Adjusting biaxial strain in the (100) plane to reach a chosen volume per atom in PtS (P4_2/mmc)

The question was at which biaxial strain in the (100) plane the volume per atom of PtS (P4_2/mmc) came to 17.93 Å³, within 0.06 Å³. This was answered by PBEsol calculations in GPAW 26.7.0. Runs were possible only at -3, -1.5, 0, +1.5 and +3 %.

Run 1 was made at 0 % and gave 18.35 Å³. The value so far was too high. Since stretching a crystal usually gives it more volume, the next run used -1.5 %, on the side this pointed to, and gave 18.06 Å³. The change went toward the target but did not reach it. A run further on, at -3 %, gave 17.78 Å³. The search stopped without success. Runs at the neighbouring settings -3 % and -1.5 % fell on either side of the target, 17.93 Å³, both outside the tolerance. -1.5 % was the closer, with 18.06 Å³. By linear interpolation the target corresponded to about -2.2 %.

Runs, in the order made:

```json
[
  {"strain (%)": 0, "volume per atom (Å³)": 18.35},
  {"strain (%)": -1.5, "volume per atom (Å³)": 18.06},
  {"strain (%)": -3, "volume per atom (Å³)": 17.78}
]
```